This section searches 12 crystals that contain aluminium for one with a transverse speed of sound of 3.1 km/s. A deviation of 0.1 km/s is allowed. Each candidate is calculated separately with MACE-MPA-0 in MACE 0.3.16. The mean atomic mass is already known for every candidate. It is listed in the table below.

```
candidate,structure,mean atomic mass (u)
ScAlB2N4,P1,18.7
AlNiCu2,P3m1,53.2
NbAlNiRu,P4mm,69.9
Zr2AlBiTe2,P-4m2,112.3
AlGa2In2P5,R3m,55.1
Mn2AlGaIn2,P4mm,72.7
ZrAl2O5,Cmcm,28.1
TiAlCo,I4mm,44.6
CrAl2B6,R-3m,19.0
Ba2TaAlO6,Fm-3m,57.9
AlGa2N3,P-3m1,34.7
AlIn2N3,Cmc2_1,49.8
```

Earlier results for crystals that contain aluminium show a trend. Those with a higher mean atomic mass mostly have a lower transverse speed of sound. We use this to guide the choice. First, NbAlNiRu is calculated. The result is 2.7 km/s. Since the value is too low, the search moves to a lower mean atomic mass. The next candidate is AlGa2In2P5, with 55.1 u. It gives 3.0 km/s. The target of 3.1 km/s is met within the tolerance. The search over crystals took two runs.